We want the thickness of a film with (11-20) faces that brings the electron affinity of CdTe (wurtzite) to 3.86 eV, give or take 0.03 eV. Calculations with PBE, run in GPAW, are used to find it. For reference, the available settings are 4.7, 7, 9.3 and 11.6 Å, and no others.

A first calculation at 7 Å comes out at 3.74 eV.
Too low so far. A second run at 11.6 Å is needed to see which way to move. Result: 3.97 eV.
Since the results at 7 Å and 11.6 Å bracket the target, we try 9.3 Å, which lies between them, and get 3.87 eV.
That is near enough to 3.86 eV. Search finished after three runs.

Summary of the runs, in chronological order:

```
thickness (Å)  electron affinity (eV)
7                                3.74
11.6                             3.97
9.3                              3.87
```